# Search among crystals that contain iodine for a target effective hole mass

This section searches 17 crystals that contain iodine for an effective hole mass of 1.0 mₑ, within 0.1 mₑ. Each candidate is calculated in turn with PBE in VASP.

The minimum direct gap of each candidate is known from earlier calculations. The table lists these values.

```json
[
  {"candidate": "In3ICl2 (P-6m2)", "minimum direct gap (eV)": 1.178},
  {"candidate": "Ag2ICl (R-3m)", "minimum direct gap (eV)": 0.636},
  {"candidate": "Ag6TeSI2 (C2)", "minimum direct gap (eV)": 0.520},
  {"candidate": "Cs2Pb2I3Br3 (Pmm2)", "minimum direct gap (eV)": 1.674},
  {"candidate": "Cs2Pb2I3Cl3 (P-4m2)", "minimum direct gap (eV)": 1.889},
  {"candidate": "Rb2Sr2I3Cl3 (Pmmm)", "minimum direct gap (eV)": 3.717},
  {"candidate": "CsKI2 (P-3m1)", "minimum direct gap (eV)": 3.764},
  {"candidate": "Cs2Cd2I3Cl3 (P-4m2)", "minimum direct gap (eV)": 0.748},
  {"candidate": "NaAg3I4 (P-43m)", "minimum direct gap (eV)": 1.806},
  {"candidate": "Cs4I3Br (Im-3m)", "minimum direct gap (eV)": 3.737},
  {"candidate": "CsGeI3 (R3m)", "minimum direct gap (eV)": 1.018},
  {"candidate": "Cs4RbI3Br2 (P4/mmm)", "minimum direct gap (eV)": 3.686},
  {"candidate": "CuAgHgI4 (P222)", "minimum direct gap (eV)": 0.611},
  {"candidate": "Y3C2I (P-3m1)", "minimum direct gap (eV)": 0.340},
  {"candidate": "CsRbMg2I6 (P-6m2)", "minimum direct gap (eV)": 3.183},
  {"candidate": "GePbI4 (C2/m)", "minimum direct gap (eV)": 1.426},
  {"candidate": "Cu2IBr (Pmc2_1)", "minimum direct gap (eV)": 0.801}
]
```

The choice of candidates is guided by earlier results. For crystals that contain iodine, those with a larger minimum direct gap mostly have a larger effective hole mass.

1. In3ICl2 is calculated first. It gives 0.3 mₑ.
2. The value is below the target. The next candidate should have a larger minimum direct gap. CsRbMg2I6 has 3.183 eV, and it gives 1.1 mₑ.

This is within the tolerance. This crystal is the one sought.